## Finding the pressure that gives VMoSe3S (P3m1) a wanted density

The aim is to find the pressure at which VMoSe3S (P3m1) has a density of 6.10 g/cm³, to within 0.02 g/cm³. Runs are made with PBE+D3(BJ) in VASP. Only the following settings can be run: 0, 1, 2 and 3 GPa.

At 3 GPa the result is 6.44 g/cm³. Current value: too high. Because pressure raises the density, the search moves toward 1 GPa. Result: 6.24 g/cm³. A straight line through the last two runs reaches the target at about -0.4 GPa. The nearest available setting is 0 GPa, which gives 6.11 g/cm³. Since this lies within the tolerance, the setting is accepted and the search ends.

The runs made so far are gathered in the following table, in order.

```json
[
  {"pressure (GPa)": 3, "density (g/cm³)": 6.44},
  {"pressure (GPa)": 1, "density (g/cm³)": 6.24},
  {"pressure (GPa)": 0, "density (g/cm³)": 6.11}
]
```